The task is to find the strain along [110] under uniaxial stress that brings the volume per atom of ZnGa2O4 (spinel) to 10.278 Å³. A deviation of up to 0.010 Å³ is accepted. We use r2SCAN in the unnamed plane-wave code. The calculations can be done at -1.5, 0, +1.5 and +3 % only.

First, a run at +3 %. It gives 10.435 Å³. The value so far is too high. It is known that stretching a crystal usually gives it more volume. The next run therefore used +1.5 % and gave 10.376 Å³. The last two runs define a straight line. It meets the target near -1.0 %. The nearest setting we can use is -1.5 %, which gives 10.251 Å³. The target lies between the results at -1.5 % and +1.5 %. The next run is at 0 %, between the two. It gives 10.315 Å³. Two neighbouring settings, -1.5 % and 0 %, bracket the target of 10.278 Å³. Their results both fall outside the tolerance. No other settings lie between them. The best is -1.5 %, with 10.251 Å³. Interpolating in a straight line gives about -0.9 %.